For Nb4CN (P2_1/m), we search for the share of Nb replaced by Ta that brings the density of states near the Fermi level to 0.384 states/eV per atom, within 0.004 states/eV per atom. Each run uses LDA in SIESTA. The crystal structures come from an earlier relaxation with r2SCAN. Only the settings 0, 12.5, 62.5, 87.5 and 100 % are available for a run, and the search stays within them.

At 100 %, the first calculation yields 0.366 states/eV per atom. The search starts at the end of the available range, but the value there is too low. As a result, every remaining candidate lies on one side, and 62.5 % comes next. It yields 0.386 states/eV per atom. The search ends here, since the result matches 0.384 states/eV per atom within the tolerance.